## The density of states near the Fermi level across films with (010) faces: finding a match

In this exercise we look among 12 films with (010) faces for one with a density of states near the Fermi level of 0.40 states/eV per atom, within 0.02 states/eV per atom. The density of states near the Fermi level is calculated for one candidate at a time with PBEsol in Quantum ESPRESSO. From earlier calculations we know the mean nearest-neighbour distance of each candidate, and these values are collected in the table that follows.

```
candidate,crystal structure,film,mean nearest-neighbour distance (Å)
Ti2AlPt2Si3(010),–,"11 Å, Al at the surface",2.4982
ZrTiC2(010),Pmmn,6.8 Å,2.1796
Ir3Ru3S2O10(010),–,"10 Å, S at the surface",1.9663
TiVS2(010),Pmc2_1,11.6 Å,2.3195
CoNiPt(010),Imm2,5.4 Å,2.4792
CoNi2PtSi4(010),–,"12 Å, Pt at the surface",2.2808
Zr2NbCN2(010),Imm2,6.8 Å,2.1852
ZrTiSi2(010),Pmn2_1,6.7 Å,2.4799
YNiC2(010),Amm2,4.5 Å,1.7522
NiAs2(010),Pnnm,11.5 Å,2.3128
AgW3(010),Cmmm,8.8 Å,2.6448
FeCo(010),Cmmm,11.9 Å,2.3924
```

The choice of candidates is guided by earlier results for films with (010) faces, in which a larger mean nearest-neighbour distance mostly comes with a higher density of states near the Fermi level.

Our first choice is TiVS2(010). Its density of states near the Fermi level is 0.66 states/eV per atom.

Because the value is above the target, we look for a smaller mean nearest-neighbour distance and take ZrTiC2(010) (2.1796 Å). Its result is 0.19 states/eV per atom.

A straight line through the last two results puts the target at a mean nearest-neighbour distance of about 2.2421 Å. Of the candidates left, CoNi2PtSi4(010) is closest, at 2.2808 Å. It gives 0.41 states/eV per atom.

This is the crystal we wanted, found after three runs.